Which pressure gives AlGa2BAs4 (Pm) a lattice parameter a of 5.52 Å, within 0.01 Å? Calculations with PET-OMat-S in UPET 0.3.1 will tell us. Here the choice is fixed in advance: a run is possible at 0, 1.5, 3 and 6 GPa and at no other setting.

The first run, at 6 GPa, gives 5.43 Å. So far the result is too low. We know that pressure usually shortens the lattice parameters. That points us to 1.5 GPa, which comes out at 5.52 Å. So we are within the tolerance of the target and can stop here.